This memo records a search among 8 single layers for an ionisation energy of 6.23 eV within 0.10 eV, calculating one candidate at a time with optB88-vdW in Quantum ESPRESSO 7.5. The geometries used here come from an earlier relaxation with PBEsol.

Band gap for each candidate, from earlier calculations:

```
candidate  band gap (eV)
PtSe2               1.39
Bi2Se3              0.93
Bi2Te3              1.04
SnSeO4              3.43
Bi2S3               1.14
Sb2Te3              0.77
PtS2                1.81
SnSO4               4.43
```

Earlier results for single layers show that a larger band gap mostly goes with a higher ionisation energy. This guides the choice among single layers. First run: SnSO4, giving 8.30 eV. To bring the value down, a crystal with a smaller band gap is taken: PtS2, at 1.81 eV. Its result is 6.59 eV. Joining the last two results by a straight line gives a band gap of roughly 1.26 eV for the target. The closest candidate left is Bi2S3, with 1.14 eV. It gives 6.64 eV. Contrary to expectation, the result for Bi2S3 moved away from the target. This shows that the band gap does not account for everything. The search continues from here. Since the value exceeds the target, Bi2Se3 is chosen next for its smaller band gap of 0.93 eV. Result: 6.18 eV. The target of 6.23 eV is met by this crystal, and the search stops here.